Search over share of Sb replaced by P for GaSb (zinc blende): the transverse speed of sound should come to 2.32 km/s within 0.06 km/s. Calculations: PET-OMAD-S, UPET 0.3.1. Runs are limited to 0, 25, 50, 75 and 100 %.

First run at 75 %: 2.96 km/s. This is too high, but one point gives no direction. Trying 50 %, which gives 2.60 km/s.

Drawing a straight line through the last two results gives about 31 %. 25 % is the nearest setting and yields 2.36 km/s. This is within the tolerance, so the search ends.

The runs described so far, in the order they were made:

| share replaced (%) | transverse speed of sound (km/s) |
|---|---|
| 75 | 2.96 |
| 50 | 2.60 |
| 25 | 2.36 |